Calculations with PW91 in SIESTA 5.4.2, made for one candidate at a time, are to find which of 12 crystals that contain aluminium has a formation energy of -2.298 eV/atom, within 0.100 eV/atom. Previous calculations provide the volume per atom for all candidates.

| candidate | structure | volume per atom (Å³) |
|---|---|---|
| ScAlIn2O6 | Cm | 12.280 |
| Sr6AlGaN6 | P-6 | 19.555 |
| ZnAlTlO4 | R3m | 12.325 |
| Al3CoCu | P3m1 | 14.375 |
| ScZnAlO4 | R3m | 11.118 |
| Nb3AlPtMo3 | R3 | 16.531 |
| ScZnAlPd | F-43m | 16.261 |
| Al2In3BN6 | P31m | 12.434 |
| Al4Ga3As2N5 | R3m | 14.049 |
| LuAl2 | cubic Laves | 19.295 |
| BaZrAl2O6 | P4/mmm | 10.777 |
| Al2PtRh | C2/m | 14.867 |

Earlier results for crystals that contain aluminium show that those with a larger volume per atom mostly have a higher formation energy. This relation guides the choice among the candidates. For Al3CoCu, the first candidate, the calculated formation energy is -0.404 eV/atom. To bring the value down, a crystal with a smaller volume per atom is needed. BaZrAl2O6, with 10.777 Å³, gives -3.109 eV/atom. The last two results, joined by a straight line, point to a volume per atom of about 11.856 Å³. The next candidate is ScAlIn2O6, whose volume per atom of 12.280 Å³ comes closest, and it gives -2.329 eV/atom. It is thus the crystal that was looked for.